I sought, among 15 crystals of space group P-6m2, a crystal with a maximum zone-centre phonon frequency without LO shift of 129.7 cm⁻¹ within 30.0 cm⁻¹. The maximum zone-centre phonon frequency without LO shift was computed with PET-MAD-S 1.6 in UPET, one candidate at a time. The following table summarises the mean nearest-neighbour distance of each candidate, taken from calculations carried out earlier.

\begin{tabular}{lr}
\hline
candidate & mean nearest-neighbour distance (Å) \\
\hline
BaScGeH & 2.55 \\
Cd3BiAs2P & 2.62 \\
ZrHfNb2N4 & 2.23 \\
Na2BrN & 2.43 \\
Sc2AgSiN4 & 1.97 \\
Ti7NbS8 & 2.49 \\
Na6SeC & 2.66 \\
Y2InAs3 & 2.91 \\
In3Cd2Ag3 & 2.97 \\
TaW2N3 & 2.19 \\
ScHfN2F & 2.07 \\
BaLiAs & 2.91 \\
ScZn2S3F & 2.41 \\
Cs3BrCl2 & 3.52 \\
NbRuGe & 2.61 \\
\hline
\end{tabular}

My choice is guided by earlier results for crystals of space group P-6m2, in which those with a larger mean nearest-neighbour distance mostly show a lower maximum zone-centre phonon frequency without LO shift. A first calculation, for NbRuGe, gives 242.9 cm⁻¹. The result is above the target. Moving to a larger mean nearest-neighbour distance, I took Na6SeC, at 2.66 Å, which gives 320.5 cm⁻¹. The result for Na6SeC does not follow the rule of thumb and lies further from the target. The mean nearest-neighbour distance is therefore not the only factor, and I continue. Since the value exceeds the target, the next candidate should have a larger mean nearest-neighbour distance. I chose BaLiAs (2.91 Å) and obtained 345.4 cm⁻¹. Against the tendency I had assumed, BaLiAs moves the value away from the target. This shows that the mean nearest-neighbour distance does not determine everything. The search continues. As the value is too high, I went on to In3Cd2Ag3, whose mean nearest-neighbour distance of 2.97 Å is larger. The calculation gives 150.6 cm⁻¹. I stop here, since this crystal meets the target of 129.7 cm⁻¹.